A screen of films with (100) faces that contain tin for a chosen surface energy

Among 9 films with (100) faces that contain tin, one with a surface energy of 0.63 J/m², within 0.03 J/m², was searched for by calculating candidates one by one with PET-OMat-S in UPET 0.3.1.

Below, the candidates are listed together with their mean nearest-neighbour distance, taken from earlier calculations.

| candidate | crystal structure | film | mean nearest-neighbour distance (Å) |
|---|---|---|---|
| CuAg2Sn(100) | Pmn2_1 | 7.1 Å | 2.82 |
| ZrCuSn2(100) | P4/nmm | 8.3 Å | 2.76 |
| SnO2(100) | rutile | 9.5 Å | 2.06 |
| Mg2SiSnN4(100) | I-4 | 4.7 Å | 1.91 |
| PdPtSn8(100) | C222 | 9.6 Å | 2.73 |
| Ge3SnPb2(100) | I-4m2 | 6.7 Å | 2.78 |
| AuPdSn8(100) | C222 | 13.2 Å | 2.78 |
| Sn(100) | I4_1/amd | 11.9 Å | 3.02 |
| GaSn(100) | I-4m2 | 8.3 Å | 2.83 |

In earlier results for films with (100) faces that contain tin, those with a larger mean nearest-neighbour distance were mostly found to have a lower surface energy, and the candidates were selected accordingly.

For Ge3SnPb2(100), the first candidate, the calculated surface energy is 0.48 J/m². With the value below the target, we turned to PdPtSn8(100), whose mean nearest-neighbour distance is smaller at 2.73 Å, giving 0.62 J/m². After two runs, PdPtSn8(100) gives 0.62 J/m², which meets the target of 0.63 J/m².